The question is at which biaxial strain in the (0001) plane the volume per atom of Mg2AsI (P3m1) reaches 31.07 Å³, within 0.06 Å³. I answered it with PBEsol calculations in the unnamed plane-wave code. Keep in mind that runs are only possible at -2.25, -1.5, -0.75 and 0 %, so the answer has to be one of those settings.

At 0 %, the first calculation comes out at 31.24 Å³.

The current value is too high, and stretching a crystal usually gives it more volume. That makes -0.75 % the sensible next step. It gave 30.93 Å³. No setting hits the target here. -0.75 % and 0 % are neighbours, and 31.07 Å³ lies between their results, but neither lands within the tolerance. The closest is -0.75 %, with 30.93 Å³. A straight line between the two results reaches 31.07 Å³ at about -0.41 %.